Among 15 crystals that contain aluminium, the one with a band gap of 2.3 eV, within 0.2 eV, is sought. The band gap is calculated for one candidate at a time, with PBE0@PBE in GPAW. A separate method, PBEsol, was used earlier to relax the structures.

The table below gives the known mean atomic mass of every candidate.

| candidate | structure | mean atomic mass (u) |
|---|---|---|
| Al3Ga2InSb6 | Pm | 88.8 |
| YAlN2 | R-3m | 36.0 |
| Al2InN3 | P3m1 | 35.1 |
| Al4SbAs3 | Amm2 | 56.8 |
| Al5InSb2As4 | Pmm2 | 66.1 |
| TaAlPb2O6 | P4/mmm | 71.8 |
| Al3AsP2 | Cm | 36.3 |
| Al3GaO6 | R3 | 24.7 |
| AlGa3O6 | Cm | 33.2 |
| Al2GaF9 | P4/mmm | 24.6 |
| Al4As3P | Cm | 45.5 |
| AlGa3P4 | Amm2 | 45.0 |
| Al2Ga4As5P | Cm | 61.5 |
| AlGa2AsP2 | P3m1 | 50.5 |
| Al4N3F3 | C2 | 20.7 |

Earlier results for crystals that contain aluminium show that those with a higher mean atomic mass mostly have a smaller band gap. This is used to guide the choice.

1. The search begins with Al5InSb2As4. It gives 1.9 eV.
2. Too low a value is found. Next comes Al2Ga4As5P, whose mean atomic mass is lower, at 61.5 u. The result is 2.4 eV.

This is the crystal that was looked for, and the search ends.